Screening crystals of three elements for a target formation energy

Goal: find a crystal among 11 crystals of three elements with a formation energy of −2.6112 eV/atom ± 0.1000 eV/atom. Each candidate gets its own r2SCAN run in VASP 6.6.1.

For reference, the mean atomic mass of each candidate, known beforehand:

| candidate | structure | mean atomic mass (u) |
|---|---|---|
| PtWMo2 | Amm2 | 142.71 |
| CdSnSe | Cmme | 103.36 |
| CaZn3O4 | Amm2 | 37.53 |
| In3AsP2 | P-3m1 | 80.22 |
| InAu6Sb | Pmm2 | 177.30 |
| LaRhSi | P2_13 | 89.97 |
| AlAgTe2 | P-42_1m | 97.51 |
| IrMoGe2 | P2_1 | 108.36 |
| TaNb5C6 | Amm2 | 59.80 |
| Zn2BeF6 | C222 | 28.20 |
| InAuPd2 | P4_2/mmc | 131.16 |

Among crystals of three elements, a higher mean atomic mass has mostly gone with a higher formation energy in earlier results, so the search uses that as a guide.

1. Starting with CdSnSe, the calculated formation energy is −0.2044 eV/atom.
2. The result is above the target, so the next candidate should have a lower mean atomic mass. Zn2BeF6 has 28.20 u and comes out at −2.7607 eV/atom.
3. A straight line through the last two results puts the target at a mean atomic mass of about 32.60 u. Among the remaining candidates, CaZn3O4 comes nearest, at 37.53 u. It gives −1.9329 eV/atom.

Nothing found after three runs. The goal was −2.6112 eV/atom, and the results point to a mean atomic mass somewhere between 28.20 u and 37.53 u. No candidate left to try sits in that range. The nearest value came from Zn2BeF6, with −2.7607 eV/atom.